This section asks which of 13 crystals that contain sodium reaches a volume per atom of 24.971 Å³, to within 0.700 Å³. Candidates are calculated one by one with r2SCAN in the unnamed code. For all candidates, the mean atomic mass is known in advance. It is listed in the following table.

| candidate | structure | mean atomic mass (u) |
|---|---|---|
| NaNbO3 | cubic perovskite | 32.78 |
| Na2Ta2S3O3 | R3 | 55.21 |
| KNaAl2Te4 | I422 | 78.31 |
| KNaTa2Se6 | P4/mmm | 89.78 |
| NaBiS2 | P4/mmm | 74.02 |
| NaSrIn3P4 | P-43m | 64.33 |
| NaLiIn4Ag2S8 | C2 | 60.09 |
| NaYO2 | R-3m | 35.97 |
| NaIn2 | cubic Laves | 84.21 |
| Na4LiH5 | I4/mmm | 10.39 |
| NaLiH2 | P4/mmm | 7.99 |
| Na2PdF4 | P2_1/c | 32.63 |
| Na2Hg | I4/mcm | 82.19 |

Within crystals that contain sodium, earlier results show a trend. Those whose mean atomic mass is higher mostly have a volume per atom that is larger. This trend guides which candidate is taken next.

1. NaLiH2 is calculated first. The result is 11.225 Å³.
2. Since the result is too low, NaLiIn4Ag2S8 is chosen next for its higher mean atomic mass of 60.09 u. It yields 24.728 Å³.

The result meets the target of 24.971 Å³ within the tolerance. This crystal is the one sought, and the search ends after two runs.